Problem: find the biaxial strain in the (010) plane for which the minimum direct gap of LiAgS (Cmcm) is 1.94 eV, within 0.03 eV. Method: calculations with PBE+D3(BJ), carried out in VASP. Keep in mind that the crystal can be computed at -2, -1, 0, +1 and +2 % only.

Starting at 0 %, we obtain 1.86 eV.
This is too low, and a single run does not show which way to go, so a second run is made at +1 %. It gives 2.03 eV.
Since 0 % and +1 % are neighbouring settings whose results enclose the target of 1.94 eV, and neither result falls within the tolerance, no available setting meets the target. We report 0 %, which comes closest with 1.86 eV. A straight line between the two results puts the target at about +0.5 %.